Which of 12 crystals that contain phosphorus has an effective hole mass of 0.371 mₑ, within 0.010 mₑ? The effective hole mass is calculated with GLLB-SC in GPAW 26.7.0, one candidate at a time. The structures were not relaxed with the same method: that step was done earlier with PBEsol. Earlier calculations give the minimum direct gap of each candidate, listed in the table below.

| candidate | minimum direct gap (eV) |
|---|---|
| Mg2PI (R-3m) | 3.151 |
| AlGaAsP (Pmm2) | 2.351 |
| AlGa3P4 (P-43m) | 2.660 |
| ZnSiP2 (I-42d) | 2.203 |
| GaInP2 (R3m) | 1.485 |
| Ga2AsP (P-4m2) | 1.923 |
| Al2GaIn3As3P3 (Cm) | 1.968 |
| AlBP2 (P3m1) | 1.710 |
| Ga3SbAsP (Imm2) | 0.744 |
| AlGaAsP (P3m1) | 2.116 |
| BP (wurtzite) | 3.326 |
| AlBP2 (R3m) | 1.997 |

We can be guided by a trend seen before in crystals that contain phosphorus: those with a larger minimum direct gap mostly have a larger effective hole mass. Starting with ZnSiP2, we find an effective hole mass of 0.296 mₑ. The value falls short, which points to a crystal with a larger minimum direct gap. For AlGa3P4 (minimum direct gap 2.660 eV) the calculation yields 0.279 mₑ. The value for AlGa3P4 is further from the target than before. This shows that the minimum direct gap alone does not fix the result, and the search continues. Since the value is too low, we look for a larger minimum direct gap. BP, at 3.326 eV, gives 0.366 mₑ. We have found the crystal we were looking for, which ends the search.